In this exercise, the effective hole mass of 16 crystals that contain antimony is calculated one candidate at a time, using LDA in GPAW 26.7.0, until one comes within 0.04 mₑ of 0.86 mₑ. The geometries come from an earlier relaxation with PBE+D3(BJ).

For each candidate the band gap is known from earlier work, and the values are shown below.

```
candidate           band gap (eV)
Sb4Se3S3 (Pmn2_1)            0.87
In2SbI (P6_3mc)              0.41
BiSbI6 (P312)                1.76
KNbSb2O6 (P4mm)              0.67
SbAsS2I2 (P2_1/m)            0.83
Sb4Te3Se3 (Pm)               0.50
Sc2Sb2Te3S3 (Cm)             0.55
Sb4Se5S (Pmn2_1)             0.75
Sb8Te4SeS7 (Pm)              0.42
ScSbTe2Se (Cm)               0.44
LiNbSb2O6 (P4mm)             0.51
Sb8Se3S9 (Pm)                0.91
ScBi2SbTe4Se2 (Pm)           0.53
Bi4Sb4Te6SeS5 (Pm)           0.34
Sb8Se5S7 (Pm)                0.81
AgSbP2Se6 (C2)               0.78
```

In earlier results for crystals that contain antimony, crystals with a larger band gap have usually had a larger effective hole mass. The search makes use of this trend. We start with BiSbI6. Its effective hole mass is calculated to be 0.96 mₑ. This is too high, so the next candidate should have a smaller band gap: Sb8Se3S9, with 0.91 eV. It gives 0.87 mₑ. This is the crystal we were looking for, so the search stops here.